Searching over the strain along [110] under uniaxial stress for a wanted isotopically pure lattice thermal conductivity at 300 K in BaF2 (fluorite)

We look for the strain along [110] under uniaxial stress that brings the isotopically pure lattice thermal conductivity at 300 K of BaF2 (fluorite) to 4.97 W/(m K) (tolerance 0.09 W/(m K)), calculating with PBEsol in Quantum ESPRESSO. Calculations can be done at -1.5, 0, +1.5 and +3 % and at no other setting.

The first run, at -1.5 %, gives 6.79 W/(m K). Too high on the first run, at the edge of the range. Only one direction is left to search. With +1.5 %, the result is 5.74 W/(m K). Drawing a straight line through the last two results gives roughly +3.7 %. The nearest setting we can use is +3 %, and it gives 4.95 W/(m K). Good enough. The search is finished.